# Selecting a crystal by Young's modulus from among crystals of two elements

Among 11 crystals of two elements, we look for one whose Young's modulus lies within 10.00 GPa of 160.76 GPa. The calculations use the unnamed code at the PBEsol level, one candidate at a time. Values of volume per atom from earlier calculations are available for all candidates:

```
candidate	structure	volume per atom (Å³)
Pt7Sn	Fm-3m	15.5
TiAl2	Cmmm	15.6
CuSn	NiAs type	18.3
Au4W	I4/m	16.6
PtRu2	CdI2 type	13.9
BaSr	CsCl type	55.0
AuPd	P4/mmm	15.7
MoN	P6_3/mmc	9.8
CrPd4	I4/m	14.3
Nb3S4	P6_3/m	18.8
Ti3Pd2	I4/mmm	15.6
```

Earlier results for crystals of two elements show that those with a larger volume per atom mostly have a lower Young's modulus, and this guides the choice of the next candidate.

1. The search starts with CuSn. Its Young's modulus comes out at 104.93 GPa.
2. The result lies below the target. We therefore move to a smaller volume per atom and try CrPd4 (14.3 Å³), which gives 170.17 GPa.

As this falls within the tolerance, the search ends with this crystal after two runs.